This search concerns AlGa3O6 (Cm). We want the strain along [100] under uniaxial stress at which its minimum direct gap is 2.53 eV, within 0.01 eV. All runs use PBEsol in VASP. Pick the setting from this list: 0, +1.2, +2.4 and +3.6 %. Other values cannot be run.

The first run is at 0 %. It gives 2.68 eV. The first setting was at the edge of the range. Its result is too high. The remaining settings all lie on one side of it. Next comes +2.4 %, which gives 2.58 eV.

We draw a straight line through the last two results. It meets the target at about +3.6 %. We run at +3.6 %, the closest setting we have, and get 2.53 eV. We are close enough to 2.53 eV now, so we stop. In total we made three runs.

The next table shows every run described above, in order.

| strain (%) | minimum direct gap (eV) |
|---|---|
| 0 | 2.68 |
| 2.4 | 2.58 |
| 3.6 | 2.53 |